Search over strain along [001] under uniaxial stress for the minimum optical phonon frequency of GeO2 (rutile)

Search over strain along [001] under uniaxial stress for GeO2 (rutile). Target minimum optical phonon frequency: 143.10 cm⁻¹ ± 0.50 cm⁻¹. Method PBEsol, program Quantum ESPRESSO. We can compute at -1.5, -0.75, 0, +0.75 and +1.5 %, and at no setting in between.

The starting run, at 0 %, yields 147.62 cm⁻¹. Above target. One run does not show which way to go, so -0.75 % is tried next: 145.11 cm⁻¹. A straight line through the last two runs reaches the target near -1.35 %. Nearest available setting -1.5 % gives 142.91 cm⁻¹. This is within tolerance of the target, so the search ends.